Which of 11 crystals that contain silicon reaches a band gap of 2.6 eV, within 0.2 eV, is settled by calculation. With BLYP+D3(BJ) in SIESTA 5.4.2, the candidates are treated one at a time. The following table gives, for each candidate, the formation energy obtained in earlier calculations.

| candidate | formation energy (eV/atom) |
|---|---|
| Mg2Si (antifluorite) | -0.223 |
| SiO2 (C2) | -2.649 |
| CdSiO3 (R-3c) | -2.062 |
| Ba2Si (antifluorite) | -0.449 |
| Sr6SiGeO2 (Imm2) | -1.776 |
| CuSiO3 (R3c) | -1.670 |
| Sr2Si (antifluorite) | -0.535 |
| SiO2 (I4_1/amd) | -2.671 |
| ZnSiO3 (R3c) | -2.228 |
| Mg2SiGeO6 (R3) | -2.631 |
| SiO2 (P6_222) | -2.730 |

Within crystals that contain silicon, earlier results show a higher formation energy mostly paired with a smaller band gap, and this is what guides the choice here. We begin with SiO2 (P6_222) and obtain 5.6 eV. The result lies above the target. We therefore turn to a crystal with a higher formation energy, namely CuSiO3 (-1.670 eV/atom), and obtain 0.0 eV. A straight line through the last two results puts the target at a formation energy of about -2.162 eV/atom. Of the remaining candidates, ZnSiO3 comes nearest, at -2.228 eV/atom, and it gives 3.8 eV. A linear estimate from the last two results places the target near a formation energy of -2.052 eV/atom. The closest candidate left is CdSiO3, with -2.062 eV/atom. It yields 2.5 eV. With this, the crystal that matches the target of 2.6 eV has been found.